We look for the biaxial strain in the (100) plane at which HfO2 (P4_2/nmc) has a mean nearest-neighbour distance of 2.0467 Å, within 0.0007 Å. The runs use HSE06 in VASP. Runs can be carried out at -2.4, -1.2, 0, +1.2 and +2.4 % and at no other setting.

Starting at 0 % gives 2.0530 Å. The value is too high, and the direction is not yet known. A second run at +1.2 % gives 2.0468 Å. With 2.0468 Å at +1.2 %, the condition is fulfilled after two runs.